Here is the question. At which strain along [110] under uniaxial stress does the uniaxial stress of ScAlGaN3 (I4mm) reach -8.6 GPa, within 0.8 GPa? We answer it with PBE calculations in VASP 6.6.1. The catch is that runs exist for -3, -1.5, +1.5 and +3 % and for nothing in between.

The first run is at +1.5 %. It gives 3.5 GPa.
Right now we are too high. From physics, more stretching needs more tensile stress. So the next run should use -1.5 %. That run gives -4.1 GPa.
Use the last two points for a linear estimate. That gives about -3.3 %. The available setting nearest to it is -3 %, with -9.0 GPa.
That is close enough to the target. The search took three runs.